**Finding the strain along [010] under uniaxial stress that gives Li8SiGeO8 (Amm2) a chosen uniaxial stress**

The aim here is a uniaxial stress of 1.9 GPa for Li8SiGeO8 (Amm2), to within 0.2 GPa, by adjusting the strain along [010] under uniaxial stress. Each trial is a calculation with rigid-ion Morse in LAMMPS 22 Jul 2025. The calculations can only be carried out at a fixed set of settings, namely -1.6, -0.8, +0.8 and +1.6 %.

Starting at -0.8 %, the calculation returns -0.9 GPa. The value so far is too low. Since more stretching needs more tensile stress, the next setting to try is +0.8 %, on the side this points to. It gives 1.0 GPa. A linear estimate from the last two runs puts the target near +1.56 %. The nearest setting we can use is +1.6 %, and it yields 1.9 GPa. This is close enough to the target of 1.9 GPa, so the search stops after three runs.